## WSe2 (P6_3/mmc): minimum direct gap against strain along [0001] under uniaxial stress

Problem: find the strain along [0001] under uniaxial stress for which the minimum direct gap of WSe2 (P6_3/mmc) equals 1.522 eV within a tolerance of 0.006 eV. Calculations use MS2 in GPAW. Structural relaxation was carried out separately, with PBE+D3(BJ), prior to these calculations. Consider only -4.5, -3, -1.5 and 0 %, since runs at any other setting are not possible here.

Start with 0 %. The result is 1.597 eV. The first value is too high, and it was obtained at an end of the range. Only one direction is left. Setting −3 % gives 1.524 eV. Since this agrees with the target 1.522 eV within the tolerance, the search stops here.